# Selection by change in volume per atom among point defects in crystals that contain tin

Among 12 point defects in crystals that contain tin, one with a change in volume per atom of −1.913 %, within 0.100 %, is sought. Candidates are calculated one at a time with PBE+D3(BJ) in VASP. Earlier calculations give the following values of distance to the site's neighbours for the candidates:

```
candidate   crystal structure                      defect  mean distance to neighbours (Å)
PtSn2S6                 P-3m1  Cl-doped, cell of 36 atoms                            2.530
TiSn2Se2S4                 Cm                      25% Cl                            2.677
PtSn2Se2S4               P3m1  As-doped, cell of 36 atoms                            2.479
WSnSe4                  P-6m2  Bi-doped, cell of 24 atoms                            2.829
Pt2SnSe6                 C2/m  Te-doped, cell of 27 atoms                            2.642
TiSnTe2S2                P3m1  Bi-doped, cell of 24 atoms                            2.677
Sn4Se3S5                 P3m1                      25% Bi                            2.837
HfSnSe2S2                P3m1  Zr-doped, cell of 24 atoms                            2.646
Hf2SnS6                 P-3m1  Br-doped, cell of 36 atoms                            2.769
TiSnSe2S2                P2/m  Al-doped, cell of 24 atoms                            2.472
TiSn2Se6                P-3m1                    12.5% In                            2.731
CdSn5O6                    Pm                     8.33% N                            2.194
```

The choice is guided by earlier results for point defects in crystals that contain tin: where the distance to the site's neighbours is larger, the change in volume per atom is mostly larger as well. First candidate: TiSn2Se2S4 with 25% Cl, giving 0.910 %. To bring the value down, Al-doped TiSnSe2S2 with a smaller distance to the site's neighbours (2.472 Å) is calculated next: −3.048 %. The last two results, joined by a straight line, reach the target at a distance to the site's neighbours of about 2.531 Å. Of the remaining crystals, Cl-doped PtSn2S6 with 2.530 Å is closest. It gives 0.497 %. A linear estimate from the last two results places the target near a distance to the site's neighbours of 2.491 Å. The closest remaining candidate is As-doped PtSn2Se2S4, at 2.479 Å, giving −1.223 %. Distance to the site's neighbours of the wanted crystal, as inferred from the results and the search rule: between 2.472 Å and 2.479 Å. No untried candidate lies in this range, so the search stops here. The closest value, −1.223 %, belongs to As-doped PtSn2Se2S4.